## A target defect formation energy among point defects in crystals that contain cobalt

We search among 13 point defects in crystals that contain cobalt for one with a defect formation energy of 3.139 eV within 0.100 eV, computing one candidate at a time with PBEsol in VASP.

Before the search starts, we list the maximum shift of a host atom of each candidate from earlier calculations.

\begin{tabular}{lrrr}
\hline
candidate & crystal structure & defect & max. shift of a host atom (Å) \\
\hline
CoNiCu4 & R-3m & Ni-on-Co antisite, cell of 24 atoms & 0.005 \\
TiCoCuO4 & Imma & O vacancy (next to 2 Co, 1 Cu and 1 Ti), cell of 27 atoms & 0.252 \\
V3Co & Pm-3n & V-on-Co antisite, cell of 32 atoms & 0.018 \\
Co3NiSi4 & R3 & Si vacancy (next to 6 Co, 1 Ni and 6 Si), cell of 31 atoms & 0.120 \\
TaCo2Rh & P4/mmm & Rh vacancy, cell of 31 atoms & 0.093 \\
CoNiSi4 & P4/mmm & Si vacancy, cell of 23 atoms & 0.048 \\
TiCo2 & cubic Laves & Ti-on-Co antisite, cell of 24 atoms & 0.086 \\
AlCoNi & P3m1 & Ni-on-Co antisite, cell of 27 atoms & 0.014 \\
Al2CoIr & P4/mmm & Co vacancy, cell of 31 atoms & 0.049 \\
CaMnCoP2 & I-4m2 & Co-on-Mn antisite, cell of 25 atoms & 0.034 \\
Co3NiSi8 & Pm-3m & Si-on-Co antisite, cell of 24 atoms & 0.129 \\
CoSnBi2O6 & R3 & Bi vacancy (site 2 of 2), cell of 29 atoms & 0.746 \\
Ta2CoNiSi2 & R3m & Ni-on-Si antisite (next to 3 Co and 1 Ni), cell of 24 atoms & 0.096 \\
\hline
\end{tabular}

Among point defects in crystals that contain cobalt, a larger maximum shift of a host atom mostly goes with a higher defect formation energy, according to earlier results. We use this to pick the next candidate.

For the Co vacancy in Al2CoIr, the first candidate, we obtain a defect formation energy of 1.122 eV. To raise the result, we pick the O vacancy in TiCoCuO4, whose maximum shift of a host atom is larger at 0.252 Å. The calculation gives 3.716 eV. From a linear estimate through the last two points, the target lies at a maximum shift of a host atom of about 0.207 Å. The Si-on-Co antisite in Co3NiSi8, at 0.129 Å, comes closest and returns 3.078 eV. The value meets the target of 3.139 eV within the tolerance, so this crystal is the one we want.